Adjusting biaxial strain in the (100) plane to obtain a given mean nearest-neighbour distance for Si2GeN4 (Pm)

The aim is to find, by calculation with GFN1-xTB in tblite 0.8.0, the biaxial strain in the (100) plane for which the mean nearest-neighbour distance of Si2GeN4 (Pm) equals 1.7796 Å within 0.0005 Å. Calculations are available at -1, -0.5, 0, +0.5 and +1 % and at no other settings.

Starting at 0 % gives a value of 1.7740 Å. So far the result is too low. It is known that stretching a crystal usually moves its atoms apart, and this points the search toward +1 %. The value there is 1.7793 Å. With this result inside the tolerance, the search stops here, having taken two runs.